This search looked for the biaxial strain in the (100) plane at which Si5Sn (C2/m) had a strain normal to the plane of 1.866 %, within 0.200 %. All runs used PET-MAD-S 1.6 in UPET 0.3.1. Runs were limited to -3, -1.5, +1.5 and +3 %, and the answer was sought among these settings only.

A first run was made at +3 %. It gave −1.558 %. The result was too low, and it is known that a crystal that is stretched in a plane usually gets thinner across it. The search therefore moved to +1.5 %, which gave −0.845 %. From the last two runs, a linear estimate placed the target near −4.2 %. We used the closest available setting, −3 %, and obtained 2.004 %. The value fell within the tolerance around the target of 1.866 %, which ended the search.